For HfN (rock salt), we look for the share of Hf replaced by Sc at which the density equals 5.2 g/cm³ to within 0.5 g/cm³. Each run uses PBE in VASP. The setting can take the values 0, 25, 50, 75 and 100 %, and runs at intermediate settings are not possible.

At 0 %, the first result is 13.7 g/cm³.

Run one was made at the edge of the available settings. Its value was too high, which leaves settings on one side only. Setting 50 % comes next and gives 9.1 g/cm³.

A linear estimate from the last two runs puts the target near 92 %. We run at 100 %, the closest available setting, and obtain 4.2 g/cm³.

Since the target falls between the values at 50 % and 100 %, the next run is at 75 %. The result is 6.7 g/cm³.

Neither 75 % nor 100 % meets the tolerance, although the target of 5.2 g/cm³ lies between their results and the two settings are neighbours. The closest result is 4.2 g/cm³, from 100 %. Drawing a straight line between both results gives about 90 % for the target.